## Biaxial strain in the (001) plane as a handle on the minimum direct gap of PbTe (rock salt)

For PbTe (rock salt), we want the biaxial strain in the (001) plane that gives a minimum direct gap of 0.883 eV within 0.009 eV. Calculations with HSE06@PBE in GPAW 26.7.0 settle this. Structure relaxation had been done separately, with PBEsol. Runs are possible only at the following settings: -1.5, 0, +1.5 and +3 %.

At 0 %, the first result is 0.986 eV. The value is above the target. Since one run gives no direction, we try +3 % next, which gives 1.078 eV. This step went in the wrong direction, so the next run is at −1.5 %, on the other side. The result is 0.889 eV. The result lies within the tolerance, and the search is done after three runs.

Here is the full list of runs, kept in the order in which they were made.

\begin{tabular}{lr}
\hline
strain (\%) & minimum direct gap (eV) \\
\hline
0 & 0.986 \\
3 & 1.078 \\
-1.5 & 0.889 \\
\hline
\end{tabular}